We determine the biaxial strain in the (0001) plane at which TiAsCl (P3m1) attains a minimum direct gap of 1.055 eV to within 0.020 eV, using G0W0@PBEsol in VASP. Prior relaxation of the structures used PBE+D3(BJ). The accessible settings are restricted to -1, -0.5, 0, +0.5 and +1 %.

A first calculation at 0 % returns 1.198 eV. This is too high, and one run does not show which direction lowers it. A second run at -1 % gives 1.046 eV. The search ends at -1 %, where the result of 1.046 eV matches 1.055 eV within tolerance, after two runs. Exactly 1.055 eV would follow at approximately -0.941 %, by interpolation between runs.